**Searching crystals that contain lead for a target maximum zone-centre phonon frequency without LO shift**

Our task is to find, among 10 crystals that contain lead, a crystal with a maximum zone-centre phonon frequency without LO shift of 413.15 cm⁻¹, within 10.00 cm⁻¹. Each candidate is calculated in turn with rev-vdW-DF2, using CP2K 2026.2. The following table summarises the volume per atom for all candidates, as obtained in earlier calculations.

\begin{tabular}{lr}
\hline
candidate & volume per atom (Å³) \\
\hline
PbTe (rock salt) & 35.97 \\
ZnPb3Se3S (R3m) & 32.61 \\
Pb2SeS (R-3m) & 29.10 \\
PbSe (rock salt) & 30.37 \\
TaPbSe2 (P-6m2) & 24.99 \\
Pb2SeS (Amm2) & 28.81 \\
GePb (wurtzite) & 33.38 \\
Y3PbC (Pm-3m) & 23.55 \\
K2Pb2SbP (P3m1) & 35.56 \\
BaPbAsI (Pmm2) & 51.13 \\
\hline
\end{tabular}

Since earlier results for crystals that contain lead mostly pair a larger volume per atom with a lower maximum zone-centre phonon frequency without LO shift, we can use the volume per atom to steer the search among these candidates.

We start with PbTe, whose maximum zone-centre phonon frequency without LO shift comes out as 31.92 cm⁻¹. To raise the result, a candidate with a smaller volume per atom is selected: Y3PbC (23.55 Å³), giving 410.08 cm⁻¹. That falls within the tolerance, so the search ends here with this crystal after two runs.